## Search for the biaxial strain in the (0001) plane at which Ba2TaBiO6 (R-3) reaches a target in-plane stress

Sought: the biaxial strain in the (0001) plane at which Ba2TaBiO6 (R-3) has an in-plane stress of 1.6 GPa, within 0.3 GPa. Calculated with SevenNet-0+D3(BJ) in SevenNet 0.13.0. Calculations can be run at -1.6, -0.8, +0.8 and +1.6 % only.

The search starts at -1.6 %, with a result of -3.2 GPa. The value so far is too low. Since more stretching needs more tensile stress, the next run uses -0.8 %, which gives -1.6 GPa.

By a straight line through the last two runs, the target lies near +0.80 %. At +0.8 %, the nearest available setting, the result is 1.7 GPa. This meets the target within the tolerance. The search ends after three runs.

The table below gives every run in order of execution.

| strain (%) | in-plane stress (GPa) |
|---|---|
| -1.6 | -3.2 |
| -0.8 | -1.6 |
| 0.8 | 1.7 |